The mean nearest-neighbour distance of TiCu (P4/nmm) depends on the pressure. Runs with EAM in LAMMPS are used to find where it comes to 2.5798 Å, within 0.0030 Å. Runs can only be done at 0, 2, 4, 6 and 8 GPa. Nothing in between is available.

The search begins at 2 GPa, with a result of 2.5957 Å. So far the result is too high. It is known that pressure usually brings the atoms closer together. This points to 4 GPa as the next setting, and it gives 2.5805 Å. This lies within the tolerance, and the search ends.